## Finding the biaxial strain in the (10-10) plane that gives Ru (hcp) a chosen volume per atom

At what biaxial strain in the (10-10) plane does the volume per atom of Ru (hcp) reach 13.97 Å³, within 0.02 Å³? We answer this with calculations using r2SCAN in GPAW. Only the following settings are available for runs: 0, +0.75, +1.5 and +2.25 %.

We begin at 0 % and obtain 13.55 Å³. The value so far is too low. Since stretching a crystal usually gives it more volume, the next setting should be +0.75 %. The run at +0.75 % gives 13.69 Å³. A straight line through the last two runs reaches the target at about +2.25 %. The nearest available setting is +2.25 %, which gives 13.98 Å³. This result is close enough to the target of 13.97 Å³, and we stop here after three runs.